# Volume per atom of Pd (fcc) as a function of share of Pd replaced by Ir

The share of Pd replaced by Ir at which the volume per atom of Pd (fcc) reaches 15.03 Å³, within 0.04 Å³, is sought by calculations with PBE in Quantum ESPRESSO. Runs are restricted to 0, 25, 50, 75 and 100 %.

The initial calculation is performed at 0 % and yields 15.34 Å³. The first run was made at one end of the available settings, and its value was too high. Only settings on one side remain, so 50 % was run next. It gave 14.81 Å³.

The last two runs, joined by a straight line, point to about 29 %. The nearest setting that can be used is 25 %, where 15.04 Å³ is found. This is within the tolerance, and the search ends after three runs.